To find out which biaxial strain in the (001) plane gives TiSnPb2O6 (P2_1/c) a mean nearest-neighbour distance of 2.1184 Å, within 0.0020 Å, we carry out a series of PET-OMAD-S calculations in UPET. Calculations are available only at the following settings: -1.5, 0, +1.5 and +3 %.

Starting at 0 %, the result is 2.1052 Å. With the result too low, we can rely on a simple physical fact: stretching a crystal usually moves its atoms apart. The setting that this suggests next is +3 %, and it gives 2.1311 Å. The last two runs, joined by a straight line, suggest about +1.5 %. We therefore try +1.5 %, the nearest available setting, which gives 2.1186 Å. This is close enough to 2.1184 Å to end the search, which took three runs in total.